The task is to find, among 11 crystals that contain gallium, one whose minimum direct gap equals 1.3 eV within 0.1 eV. Calculations with LDA in Quantum ESPRESSO are done one candidate at a time. Each structure had first been relaxed with a different method, r2SCAN+D3(BJ).

For every candidate, the mean atomic mass is already known. The table lists it.

| candidate | structure | mean atomic mass (u) |
|---|---|---|
| GaS | P-6m2 | 50.89 |
| GaInSe2 | P3m1 | 85.62 |
| GaBN2 | Pmm2 | 27.14 |
| ZnGa2S4 | I-4 | 47.58 |
| Ga4TeSe2S | P3m1 | 74.56 |
| ZnGa2S4 | I-42m | 47.58 |
| MgGa2SiO6 | P-6m2 | 28.78 |
| GaSe | C2/m | 74.35 |
| GaS | P6_3/mmc | 50.89 |
| GaB5N6 | P-62m | 17.32 |
| GaInS2 | P3m1 | 62.17 |

Earlier results for crystals that contain gallium show a pattern. Those with a higher mean atomic mass mostly have a smaller minimum direct gap. This guides the choice of candidates. First, GaB5N6 is calculated. Its minimum direct gap is 3.7 eV. The result lies above the target. We therefore turn to a crystal with a higher mean atomic mass: GaSe, at 74.35 u. Its value is 1.3 eV. With this result the target is met. The search ends here.